# Worked solution: matching the density of LaMoP3 (Ama2) by choice of pressure

Here I determine the pressure at which LaMoP3 (Ama2) reaches a density of 4.99 g/cm³, within 0.06 g/cm³, by calculation with PBEsol in Quantum ESPRESSO. For the calculations, I am limited to 0, 1, 2 and 4 GPa.

Starting at 0 GPa, I get 4.67 g/cm³. With the value too low, I use the fact that pressure raises the density and pick 2 GPa next. This gives 4.99 g/cm³. That is close enough to the target of 4.99 g/cm³, and I stop.